The aim is to identify which of 14 chlorine-doped crystals that contain nitrogen has a change in volume per atom of 2.645 %, within 0.100 %. The change in volume per atom is calculated for one candidate at a time, using PBEsol in VASP 6.6.1. For all candidates, the distance to the site's neighbours has already been calculated. The values are collected below.

| candidate | crystal structure | defect | mean distance to neighbours (Å) |
|---|---|---|---|
| TaNbN | P31m | Cl-doped, cell of 27 atoms | 2.316 |
| ZrTiCN | P4mm | Cl-doped, cell of 32 atoms | 2.448 |
| Ti2N | I4_1/amd | Cl-doped, cell of 30 atoms | 2.237 |
| CuSeCN | R3m | Cl-doped, cell of 32 atoms | 1.602 |
| BN | zinc blende | Cl-doped, cell of 32 atoms | 1.985 |
| NbN | NiAs type | Cl-doped, cell of 36 atoms | 2.350 |
| Ta2NbN3 | Amm2 | Cl-doped, cell of 30 atoms | 2.341 |
| Zr3CN2 | P-6m2 | Cl-doped, cell of 36 atoms | 2.492 |
| Li5GaTeN2 | P4/mmm | Cl-doped, cell of 36 atoms | 2.862 |
| Zr3TiN4 | P4/mmm | Cl-doped, cell of 32 atoms | 2.468 |
| Zr2HfTiN4 | P2/m | Cl-doped, cell of 32 atoms | 2.463 |
| Hf4CN2 | I-4m2 | Cl-doped, cell of 35 atoms | 2.464 |
| Zr2Hf2C3N | R-3m | Cl-doped, cell of 32 atoms | 2.492 |
| ThN | rock salt | Cl-doped, cell of 32 atoms | 2.714 |

For chlorine-doped crystals that contain nitrogen, previous results indicate that the change in volume per atom is mostly smaller where the distance to the site's neighbours is larger. The next candidate is chosen on this basis.

Starting with Cl-doped Li5GaTeN2, the result obtained is -1.439 %. Since the result falls short of the target, the next candidate should have a smaller distance to the site's neighbours. Cl-doped BN, at 1.985 Å, is selected and yields 5.980 %. A linear estimate from the two most recent results puts the target near a distance to the site's neighbours of 2.379 Å. The nearest remaining candidate is Cl-doped NbN (2.350 Å), which yields 2.764 %. The value lies above the target. The search therefore moves to Cl-doped Zr2HfTiN4, whose distance to the site's neighbours of 2.463 Å is larger, and obtains 3.083 %. Against the expected trend, Cl-doped Zr2HfTiN4 lies further from the target than before. The distance to the site's neighbours evidently does not determine the result alone, and the search proceeds. Since the result exceeds the target, the next candidate should have a larger distance to the site's neighbours. Cl-doped Zr3CN2, at 2.492 Å, is selected and yields 1.785 %. As the result is too low, a candidate with a smaller distance to the site's neighbours is taken next. For Cl-doped Hf4CN2 (2.464 Å), the calculation gives 2.602 %. This crystal meets the criterion, and no further candidates need to be examined.